Calculations with PBEsol in VASP are used to find the biaxial strain in the (11-20) plane at which AlInCdO4 (R3m) has a mean nearest-neighbour distance of 2.010 Å, to within 0.002 Å. At settings other than -1.6, -0.8, 0, +0.8 and +1.6 %, no runs could be done.

The first run, at 0 %, gives 1.997 Å.

Up to this point the value was too low. It is known that stretching a crystal usually moves its atoms apart, so the search moved to +1.6 % and obtained 2.010 Å.

The difference from the target is within the tolerance, and the search was complete after two runs.